We look among 11 films with (10-10) faces that contain platinum for a surface energy of 2.142 J/m² within 0.060 J/m², calculating one candidate after another with PBEsol in the unnamed plane-wave code.

Each candidate's mean nearest-neighbour distance, taken from earlier calculations, is listed below.

| candidate | crystal structure | film | mean nearest-neighbour distance (Å) |
|---|---|---|---|
| AgPtBi2(10-10) | P-3m1 | 7.7 Å | 2.7759 |
| PtTe(10-10) | NiAs type | 7.3 Å | 2.7416 |
| PtRh(10-10) | R-3m | 4.7 Å | 2.5652 |
| Pt2Si(10-10) | P-62m | 5.6 Å | 2.3775 |
| YGaPt2(10-10) | P6_3/mmc | 11.3 Å | 2.6285 |
| Pd3PtTe4(10-10) | P-3m1 | 10.8 Å | 2.7292 |
| Ba2SrPt3Sb3(10-10) | R32 | 9.1 Å | 2.7772 |
| Co2PtSi6(10-10) | P-3m1 | 13.2 Å | 2.2834 |
| PdPt2Sn6(10-10) | P-3m1 | 11.8 Å | 2.7194 |
| PtTeSe(10-10) | P-3m1 | 17.0 Å | 2.5752 |
| Al3Pt2(10-10) | P-3m1 | 10.9 Å | 2.4791 |

Earlier results for films with (10-10) faces that contain platinum show that those with a larger mean nearest-neighbour distance mostly have a lower surface energy. This guides the choice.

1. Start with Ba2SrPt3Sb3(10-10): 0.764 J/m².
2. The result is too low. Al3Pt2(10-10), with the smaller mean nearest-neighbour distance of 2.4791 Å, follows and gives 2.111 J/m².

This is the crystal sought. The search took two runs.